Ni4SiGe (Pmn2_1): adjusting the share of Ni replaced by Ru to obtain a set density

Using PBEsol in the unnamed plane-wave code, we searched for the share of Ni replaced by Ru at which the density of Ni4SiGe (Pmn2_1) came to 8.91 g/cm³, within 0.10 g/cm³. Calculations could be done only for the settings 0, 25, 62.5, 75 and 100 %, and no values between or beyond these were available.

The first run, at 0 %, gave 8.41 g/cm³. With the first result too low at the outermost setting, only one direction was left to search. I then ran 25 %, and it gave 8.95 g/cm³. This result was close enough to the target of 8.91 g/cm³, and the search was stopped after two runs.